I looked for the pressure that brings the lattice parameter c of Nb2W2Mo3 (R3m) to 43.9931 Å, within 0.0400 Å, using PET-OMat-S in UPET 0.3.1 and trying one setting after another. Bear in mind that the calculations can be set up at 0, 5, 10 and 20 GPa and at no other settings.

My starting point was 0 GPa, and the result there was 44.4579 Å. The value so far was too high, and since pressure usually shortens the lattice parameters, the next setting had to lie on the side that corrects this. I chose 10 GPa, which gave 43.9950 Å. Since this lies within the tolerance, the search was complete after two runs.